# Searching over the pressure for a target change in volume per atom in V2FeAu (P4/mmm)

Using VASP with PBEsol, we search for the pressure at which the change in volume per atom of V2FeAu (P4/mmm) equals -6.601 % within 0.200 %. Calculations are possible at 4, 8, 12 and 16 GPa, but not at any setting in between.

A first run at 12 GPa yields -5.265 %. This lies above the target, and one point alone does not tell us which way to move. At 16 GPa we obtain -6.709 %. As this falls within the tolerance, we stop the search, having made two runs in total.